A crystal with a chosen mean nearest-neighbour distance, picked from crystals of three elements

This entry searches 14 crystals of three elements for one with a mean nearest-neighbour distance of 2.176 Å, within 0.030 Å. Candidates are calculated one by one with PET-OMat-S in UPET.

The mean atomic mass of each candidate is already known:

```
candidate,structure,mean atomic mass (u)
BaTi3O6,P4/mmm,37.69
Fe3NiP2,Pmn2_1,48.03
Ti3CN2,Cmmm,30.60
NbW2O8,Amm2,53.51
CoCu2Pt2,R3m,115.24
Li8TaO6,R-3,22.16
Hf3RuN2,Cc,110.76
Li2InPd,F-43m,58.78
GaIn3P4,P-43m,67.26
In4AsN3,Pmm2,72.03
ZrTi3Re8,P3m1,143.71
Zn3Cd3P4,P-43m,65.73
CaCu2Ge2,I4/mmm,62.49
TaCu3Se4,I-42m,85.93
```

Earlier results for crystals of three elements show that a higher mean atomic mass mostly goes with a larger mean nearest-neighbour distance. This guides the choice.

Run 1 is CoCu2Pt2. Its mean nearest-neighbour distance comes out as 2.603 Å. Above the target. A lower mean atomic mass is needed, so Zn3Cd3P4 comes next, with 65.73 u. Its result is 2.573 Å. The result is above the target. Li8TaO6 has a lower mean atomic mass (22.16 u) and is tried next. It gives 1.936 Å. By a straight line through the two latest results, the target lies near a mean atomic mass of 38.58 u. BaTi3O6 is closest among the rest, at 37.69 u, and gives 2.095 Å. The last two results, joined by a straight line, point to a mean atomic mass of about 45.60 u. Fe3NiP2, at 48.03 u, is the closest left. It gives 2.201 Å. This is the one that was looked for, with the target of 2.176 Å met.